## Finding a crystal with a wanted substitution energy among point defects in crystals that contain caesium

Goal of this workflow: among 10 point defects in crystals that contain caesium, find one whose substitution energy is within 0.100 eV of 0.481 eV. The candidates are calculated one at a time in MACE at the MACE-MPA-0 level. Each candidate's change in volume per atom is known from previous calculations and is listed below.

| candidate | crystal structure | defect | change in volume (%) |
|---|---|---|---|
| CsLiSO4 | P6_3 | Rb-doped, cell of 28 atoms | −1.715 |
| Cs2BrCl | R-3m | I-doped, cell of 28 atoms | 1.290 |
| Cs2LiCl3 | Cmcm | Te-doped, cell of 24 atoms | 5.460 |
| Cs2AgBiBr6 | Fm-3m | I-doped, cell of 30 atoms | 1.236 |
| Cs4Au7Sn2 | R-3m | In-doped, cell of 26 atoms | 0.066 |
| Cs2HfCl6 | Fm-3m | Te-doped, cell of 36 atoms | 4.707 |
| CsOs2O6 | Fd-3m | K-doped, cell of 36 atoms | −0.586 |
| CsFe2As2 | I4/mmm | Si-doped, cell of 25 atoms | 0.379 |
| Cs2SnCl6 | Fm-3m | Al-doped, cell of 36 atoms | −0.136 |
| CsBe2BO3F2 | R32 | Ge-doped, cell of 36 atoms | 1.724 |

For point defects in crystals that contain caesium, earlier calculations suggest that change in volume per atom and substitution energy tend to rise together. The choice of the next candidate follows this trend.

First up is Rb-doped CsLiSO4. The calculation gives a substitution energy of 0.006 eV. We need to go up, so we try K-doped CsOs2O6, whose change in volume per atom of −0.586 % is larger. The calculation gives 0.183 eV. Drawing a straight line through the two latest results, we expect the target near a change in volume per atom of 1.315 %. The closest remaining candidate is I-doped Cs2BrCl (1.290 %), which gives 0.542 eV. This crystal meets the target within the tolerance. The search took three runs in total.